This search looks for the pressure that brings the volume per atom of Ru (hcp) to 13.398 Å³ within 0.020 Å³, using UPET with PET-MAD-S 1.6. The settings available for a run are 0, 2.5, 5 and 10 GPa, and nothing in between.

To begin, we calculate at 5 GPa. The result is 13.268 Å³. We know that pressure lowers the volume per atom. With the current value too low, the workflow steps to 0 GPa and obtains 13.515 Å³.

From the last two runs, a linear estimate lands at about 2.4 GPa. The closest setting we have is 2.5 GPa. There the value is 13.389 Å³. This is within the tolerance of the target, so the search stops here.